Which pressure brings the change in volume per atom of YNbTe2Se2 (P-6m2) to a set value

For YNbTe2Se2 (P-6m2), the change in volume per atom is to be brought to -13.45 %, within 0.40 %, by choosing the pressure. Calculations with r2SCAN+D3(BJ) in VASP 6.6.1 at different settings settle the question. Calculations are available only at 2, 4, 6 and 8 GPa, so the answer has to be chosen from among these settings.

The first run, at 6 GPa, gives -10.87 %. This is too high, and with a single run it is not clear which way to go, so a second run is made at 2 GPa. It gives -4.58 %.

The linear estimate from the last two runs is about 7.6 GPa, so the next run is at the nearest available setting, 8 GPa. It gives -13.24 %. This meets the target of -13.45 % within the tolerance, which ends the search.